Search among 10 crystals that contain indium for a mean nearest-neighbour distance of 2.181 Å (tolerance 0.030 Å). Each candidate run separately, r2SCAN in the unnamed code.

Known mean atomic mass for all candidates:

\begin{tabular}{lrr}
\hline
candidate & structure & mean atomic mass (u) \\
\hline
Al3In2N5 & R-3m & 38.06 \\
In2Cd & antifluorite & 114.02 \\
YAl3In2N6 & P3m1 & 40.29 \\
Al3InAsP3 & Pmm2 & 45.45 \\
Al2GaInP4 & Pmm2 & 45.30 \\
InAuSb2 & P-4m2 & 138.83 \\
YAlInN3 & Cm & 45.45 \\
LiInAuSn & F-43m & 109.36 \\
InNiSn & half-Heusler & 97.41 \\
Ga4InAs4N & R3m & 70.74 \\
\hline
\end{tabular}

Previous results for crystals that contain indium: higher mean atomic mass, mostly larger mean nearest-neighbour distance. Used to order the candidates.

Start with In2Cd: 2.976 Å.

Above target, so lower mean atomic mass next: Al3In2N5, mean atomic mass 38.06 u, gives 2.114 Å.

A line through the last two points gives mean atomic mass near 43.96 u. Al2GaInP4, at 45.30 u, is nearest. Result 2.388 Å.

Linear estimate: mean atomic mass about 39.83 u. Closest remaining candidate YAl3In2N6 (40.29 u): 2.172 Å.

This crystal fits. No further candidates checked.